This search targets a volume per atom of 14.42 Å³ (within 0.07 Å³) for La2YScO6 (Amm2) by varying the pressure. All runs use PET-MAD-S 1.6 in UPET. Calculations were feasible at 0, 5, 10 and 15 GPa and at no other setting.

My first run, at 0 GPa, gives 15.01 Å³.

At this point my result was too high. It is known that pressure lowers the volume per atom, so the next setting I chose was 10 GPa, and it yielded 14.00 Å³.

Following a straight line through the last two runs, the target should lie near 5.8 GPa. The nearest available setting, 5 GPa, gives 14.46 Å³.

The result agrees with 14.42 Å³ within the tolerance, which concluded the search. In total I made three runs.